Which of 12 crystals that contain gallium has a transverse speed of sound of 4.497 km/s, within 0.050 km/s? The transverse speed of sound is calculated with PBEsol in Quantum ESPRESSO 7.5, one candidate at a time.

Each candidate is listed below with its known mean atomic mass.

```
candidate   structure  mean atomic mass (u)
Ga2InSb3         Imm2                103.26
GaRu        CsCl type                 85.40
GaIn2N3         P-3m1                 56.90
CaGaGeH          P3m1                 45.86
Ga2IrRu       Heusler                108.18
Ga2InAsP2        P3m1                 65.19
AlGa3In2N6       P31m                 45.82
Sr2TaGaO6       Fm-3m                 52.19
GaAuO2           R-3m                 74.67
AlGaO3            R3m                 28.94
TiGa           P4/mmm                 58.80
YGa2           P6/mmm                 76.12
```

The choice follows a trend seen in earlier results for crystals that contain gallium. Those with a higher mean atomic mass mostly have a lower transverse speed of sound. TiGa is calculated first. It gives 3.415 km/s. The value falls short of the target. A lower mean atomic mass is called for. AlGaO3 has 28.94 u and gives 4.511 km/s. This is the crystal that was sought.